### Which of the crystals that contain gallium has the effective hole mass we want

We're looking through 16 crystals that contain gallium for an effective hole mass of 0.392 mₑ, with a tolerance of 0.020 mₑ. The effective hole mass of each candidate is calculated with PBEsol+D3 in SIESTA as we go. Here is the band gap for every candidate, taken from earlier calculations:

| candidate | band gap (eV) |
|---|---|
| GaAlP2 (Cm) | 1.557 |
| AlGaCu2Te4 (I-4) | 0.814 |
| GaAgTe2 (I-42d) | 0.392 |
| AlGaAg2O4 (P-6m2) | 0.977 |
| AlGa2In3N6 (Cm) | 0.514 |
| AlGaTl2Se4 (I-42m) | 0.324 |
| Ga3AlAs4 (I-42m) | 0.898 |
| Al2GaIn3N6 (Cm) | 0.738 |
| Al2Ga3InN6 (P31m) | 2.178 |
| AlGa3In2N6 (P31m) | 1.303 |
| GaAg2BTeSe3 (P1) | 0.983 |
| AlGa2As3 (P3m1) | 0.872 |
| AlGa4As4P (Cm) | 1.081 |
| Ga6SbAs2P3 (Cm) | 0.463 |
| Ga3AlN4 (P3m1) | 2.381 |
| Ga5Sb4P (I-4) | 0.335 |

We can lean on earlier results here. For crystals that contain gallium, a larger band gap mostly comes with a larger effective hole mass.

First up is AlGa2As3, at 0.127 mₑ. The result lies below the target. The next candidate therefore has a larger band gap, namely AlGa3In2N6 at 1.303 eV, and gives 0.385 mₑ. So this is the crystal we were looking for.